For HfSn3S8 (single layer), we look for the biaxial strain in its plane that brings the mean nearest-neighbour distance to 2.586 Å, within 0.001 Å. Each run uses MACE-MPA-0+D3(BJ) in MACE. Here the calculations cover -1, 0, +1 and +2 % and no other settings.

The first run, at 0 %, gives 2.577 Å. Right now we are too low. Here the physics helps: stretching a crystal usually moves its atoms apart. That points us to +2 %, which gives 2.595 Å. A straight line through our last two results says about +1.0 %. We pick +1 %, the setting nearest to it, and get 2.586 Å. Close enough: the result sits within the tolerance, so the search ends here.